# The minimum direct gap of Tl6SiGeF14 (Cmmm) and the pressure that delivers it

The aim here is to find the pressure at which Tl6SiGeF14 (Cmmm) has a minimum direct gap of 4.55 eV, give or take 0.02 eV, using calculations with HSE06@PBE in GPAW. The crystal structures had already been relaxed with r2SCAN before these calculations were made. The calculations can only be run at a fixed set of settings, however: 0, 1.5, 3, 4.5 and 6 GPa.

The first run, at 0 GPa, gives 4.66 eV.

The search began at an extreme setting, and the result came out too high. That leaves settings on one side only. Trying 1.5 GPa next gives 4.56 eV. Close enough to the target of 4.55 eV, that result ends the search.